We want the pressure at which Al2GaInN4 (P-6m2) has a change in volume per atom of -1.726 %, within 0.200 %. The calculations for this are done with PET-OMAD-S+D3(BJ) in UPET 0.3.1. The available settings are 2, 4, 6 and 8 GPa, and runs can only be done at these values.

At 8 GPa, the first calculation gives -3.946 %. Here is what we know so far: the first run used the end of the range, and its value is too low. The remaining settings all lie on one side of it. Trying 6 GPa next, we get -3.045 %. A straight line through the last two runs reaches the target at about 3.1 GPa. The nearest setting available is 4 GPa, and it gives -2.091 %. Good direction, but not enough. We try 2 GPa, further on, which gives -1.078 %. Between 2 GPa and 4 GPa there are no other settings to try, and the target of -1.726 % falls between their results. Neither result is within the tolerance, though. The best we have is 4 GPa, at -2.091 %. A straight-line estimate puts the target at about 3.3 GPa.